Among 12 crystals that contain sulfur, the search is for a crystal with an effective electron mass of 0.30 mₑ, allowing 0.01 mₑ. Each candidate's effective electron mass is computed in turn with PBEsol in GPAW.

Previous calculations have established the minimum direct gap of all the candidates, which are summarised in the table below.

| candidate | structure | minimum direct gap (eV) |
|---|---|---|
| Zn6TeSe3S2 | P3m1 | 0.3 |
| Zn2CdSeS2 | P3m1 | 0.6 |
| Zn4TeSeS2 | Pmm2 | 1.2 |
| Cd5PbSe3S3 | Cm | 1.2 |
| Ga2CS | R3m | 1.1 |
| LiAgS | Cmcm | 2.1 |
| GaInS3 | Cc | 1.2 |
| ZnPbS2 | P3m1 | 1.4 |
| SiS2 | P6_222 | 1.9 |
| Zn5Cd3S8 | P3m1 | 1.2 |
| NaAgB2S4 | I422 | 1.9 |
| RbHSO4 | P2_1/c | 5.7 |

Earlier results for crystals that contain sulfur show that those with a larger minimum direct gap mostly also have a larger effective electron mass, and this guides the choice among the candidates.

The search starts with GaInS3, which gives 0.21 mₑ. With the value below the target, SiS2 is chosen for its larger minimum direct gap of 1.9 eV. Its result is 0.31 mₑ. This is the crystal the search was meant to find, and it took two runs to reach it.